Using VASP 6.6.1 at the RPBE level, we search for the biaxial strain in the (110) plane at which the mean nearest-neighbour distance of SiC (zinc blende) equals 1.8824 Å within 0.0020 Å. Runs could be performed exclusively at -2.25, -1.5, -0.75 and 0 %, and no intermediate settings were considered.

A first calculation is made at 0 %, giving 1.9046 Å.

The current value is too high. As stretching a crystal usually moves its atoms apart, the appropriate next setting is -0.75 %, for which the calculation returned 1.8926 Å.

From a linear estimate through the last two points, the target is expected near -1.39 %. We therefore run at -1.5 %, the closest available setting, and obtain 1.8811 Å.

This falls within the tolerance, and the search is accordingly concluded.